Task: among 10 crystals that contain oxygen, find one whose minimum direct gap is 5.3 eV, within 0.1 eV. The minimum direct gap comes from PBEsol0 calculations in the unnamed plane-wave code, done one at a time. Relaxation of the structures was done earlier, using PBE.

The mean atomic mass is already known for every candidate:

| candidate | structure | mean atomic mass (u) |
|---|---|---|
| NaAu7O4 | C2/m | 122 |
| LaSc2BiO6 | P-3m1 | 53 |
| YAlO3 | Imma | 33 |
| KBiO2 | R-3m | 70 |
| SrTi2PbO6 | Pmm2 | 49 |
| Li2TaNbO6 | R3 | 38 |
| LuScAl2O6 | P2_1/c | 37 |
| La2O3 | P-3m1 | 65 |
| BaTiO3 | R3m | 47 |
| LaLu2BiO6 | P-3m1 | 79 |

Among crystals that contain oxygen, a higher mean atomic mass mostly goes with a smaller minimum direct gap, according to earlier results. The search uses this as a guide.

The search starts with KBiO2, which gives 3.4 eV. That is too low, so the next candidate has a lower mean atomic mass: LuScAl2O6, with 37 u. It gives 5.3 eV. The result meets the target value 5.3 eV. This crystal is the one sought, found after two runs.